This search looks for the pressure that brings the basal-plane Drude plasma energy of Ti (hcp) to 3.996 eV. A deviation of up to 0.010 eV is accepted. All runs use PBEsol in the unnamed code. The set of possible settings was limited to 0, 3, 6, 9 and 12 GPa.

A first calculation at 6 GPa returns 4.051 eV. This is too high. One run does not show which direction to go, so a second run is made at 9 GPa. It gives 4.111 eV. The last two runs suggest, on a straight line, a setting of about 3.2 GPa. The closest available choice is 3 GPa, which gives 3.993 eV. The result is within the tolerance. No further runs are needed.